# Biaxial strain in the (001) plane as a control of the minimum direct gap in CsTlAs2F12 (P-1)

We determine the biaxial strain in the (001) plane at which the minimum direct gap of CsTlAs2F12 (P-1) reaches 4.91 eV, within 0.01 eV, using PBE calculations in VASP. Calculations are available only at -3.6, -2.4, -1.2 and 0 %.

The calculation at 0 %, the starting point, gives 5.01 eV. The first run sat at the edge of the available settings and exceeded the target. The search therefore moved inward to −2.4 %, where the result was 4.91 eV. The target of 4.91 eV is thus met within the tolerance, and the search stops here.